The task is to find which of 12 crystals that contain hafnium has a band gap of 3.2 eV, within 0.2 eV. The band gap is calculated for one candidate at a time with TPSS in Quantum ESPRESSO 7.5. The crystal structures were relaxed beforehand with r2SCAN.

As a guide, the mean atomic mass of each candidate is tabulated below.

```
candidate           mean atomic mass (u)
ZrHfTi2O8 (P422)                   41.12
HfO2 (fluorite)                    70.16
SrHfAl2O6 (P4/mmm)                 41.61
HfN (rock salt)                    96.25
HfO2 (rutile)                      70.16
HfC (rock salt)                    95.25
HfSiC2 (P6_3mc)                    57.65
HfS (WC type)                     105.28
HfSiS4 (I4_1/amd)                  55.80
Zr2Hf2CN3 (P3m1)                   74.18
Zr3HfO8 (Amm2)                     48.35
Hf2TiNbSi4 (Pmmm)                  76.26
```

The choice is guided by a trend seen in earlier results for crystals that contain hafnium: where the mean atomic mass is higher, the band gap is mostly smaller.

The search began with Zr2Hf2CN3. Its band gap came out as 0.0 eV. As the value is too low, the search moved to a lower mean atomic mass, choosing ZrHfTi2O8 (41.12 u). The calculation gave 3.2 eV. This identifies the crystal in question, and no further candidates were examined.